The aim is to establish the biaxial strain in the (10-10) plane for which the mean nearest-neighbour distance of IrRu6 (P-3m1) lies within 0.001 Å of 2.668 Å. To this end, runs at several settings were made with GFN1-xTB in tblite 0.8.0. It should be understood that results can be obtained solely at -0.8, 0, +0.8 and +1.6 %.

The first run, at 0 %, gives 2.683 Å.

The value obtained so far is too high. Since stretching a crystal usually moves its atoms apart, the next run is made at −0.8 %, which gives 2.668 Å. It agrees with the target of 2.668 Å within the tolerance, which concludes the search.